BaZr3Pb2O9 (Amm2): strain along [100] under uniaxial stress required for a target band gap

The strain along [100] under uniaxial stress is sought at which BaZr3Pb2O9 (Amm2) has a band gap of 3.140 eV, within 0.010 eV, using calculations with PBE in GPAW. The crystal structures had been relaxed beforehand with PBEsol. Calculations are available only at 0, +1, +2 and +3 %.

The initial run at 0 % yields 3.245 eV. The first run, at the extreme end of the available settings, gives a value above the target, so only the settings on one side remain. The next is +1 %, which gives 3.175 eV.

Continuing in the same direction, the run at +3 % gives 3.040 eV. The target lies between the results at +1 % and +3 %, so the next run is at +2 %, between them. It gives 3.107 eV. The search ends without a match. The settings +1 % and +2 % are neighbours whose results bracket the target of 3.140 eV, though both miss the tolerance. The closest result is that of +2 %, at 3.107 eV, and a linear estimate puts the target at about +1.5 %.